## Band gap of ScGa3O6 (Cm) versus share of Ga replaced by Al: search for a target value

Runs with HSE03 in the unnamed code determine at which share of Ga replaced by Al the band gap of ScGa3O6 (Cm) comes to 4.607 eV, within 0.080 eV. The crystal structures were relaxed beforehand with PBEsol. Calculations are available only at 0, 33.3, 66.7 and 100 %.

A first run at 66.7 % gives 5.418 eV.

Since the value is too high and one point gives no direction, 33.3 % is tried next, giving 4.624 eV.

This satisfies the target within tolerance, and the search ends.